### Locating a desired density among crystals that contain silver

This section looks among 10 crystals that contain silver for one whose density lies within 0.2 g/cm³ of 9.1 g/cm³. Each candidate was calculated in turn with MACE-MPA-0 in MACE 0.3.16. The following table gives the known mean atomic mass for every candidate.

```
candidate   structure  mean atomic mass (u)
CsAgAuCl3        Ama2                    91
AgPtMo2          Pmm2                   124
Ag4Pd            Ccce                   108
Ba2AgSb       Heusler                   126
MgAgP            Pnma                    54
In2Ag8AuSb       Amm2                   118
Ga2AgAuO4       P-6m2                    64
Ni2Cu3Ag           Pm                    69
MgAg2SiS4       I-42m                    50
AlAg        CsCl type                    67
```

In earlier results for crystals that contain silver, those with a higher mean atomic mass mostly had a higher density. I relied on this when choosing the next candidate.

A first calculation for AgPtMo2 gave 13.0 g/cm³. The value was too high. CsAgAuCl3 has a lower mean atomic mass (91 u) and gave 4.2 g/cm³. I estimated the required mean atomic mass at about 109 u with a straight line through the last two points. Ag4Pd, at 108 u, was the closest match left and gave 9.1 g/cm³. This crystal is the one that was sought, and the search ended after three runs.